Calculations with r2SCAN+rVV10 in the unnamed code were made, one candidate at a time, to find which of 12 films that contain zinc reached an electron affinity of 3.44 eV, within 0.08 eV.

Earlier calculations had provided the band gap for every candidate. These values are given in the following table.

| candidate | crystal structure | film | band gap (eV) |
|---|---|---|---|
| Mg2ZnO3(010) | Immm | 4.3 Å | 2.889 |
| MgZnTe2(110) | I-42d | 11.1 Å | 2.495 |
| ZnTe(11-20) | P6_422 | 11.4 Å | 0.729 |
| InGaZnO4(11-20) | R3m | 8.4 Å | 1.877 |
| ZrZnN2(11-20) | P3m1 | 6.5 Å | 2.486 |
| MgZnO2(010) | Pmc2_1 | 5.6 Å | 2.419 |
| ZnMoN2(11-20) | P6_3/mmc | 4.3 Å | 0.251 |
| MgZn2Te3(11-20) | P3m1 | 6.7 Å | 2.106 |
| ZnS(11-20) | wurtzite | 3.8 Å | 3.611 |
| Y2ZnNiO6(11-20) | R-3 | 8.1 Å | 0.726 |
| Zn2AsBr(11-20) | R3m | 6.1 Å | 1.948 |
| Zn4TeSe2S(11-20) | P3m1 | 10.0 Å | 2.154 |

In selecting candidates, I relied on the trend found earlier for films that contain zinc: those with a larger band gap mostly showed a smaller electron affinity.

Starting with ZnS(11-20), the electron affinity was found to be 2.95 eV.

The value fell short of the target, and Mg2ZnO3(010), whose band gap of 2.889 eV was smaller, was calculated next. It gave 2.27 eV.

Against the rule of thumb, the result for Mg2ZnO3(010) lay further from the target than before. The band gap therefore did not account for everything, and the search proceeded. As the result lay below the target, InGaZnO4(11-20) was taken next for its smaller band gap of 1.877 eV, and it gave 4.37 eV.

The last two results, joined by a straight line, pointed to a band gap of about 2.325 eV. The nearest remaining candidate, MgZnO2(010) with 2.419 eV, gave 2.95 eV.

Based on a linear estimate from the last two results, the target corresponded to a band gap of about 2.232 eV. Next came Zn4TeSe2S(11-20), the nearest remaining candidate (2.154 eV), which gave 3.46 eV.

This was the crystal that had been sought, and the search ended there.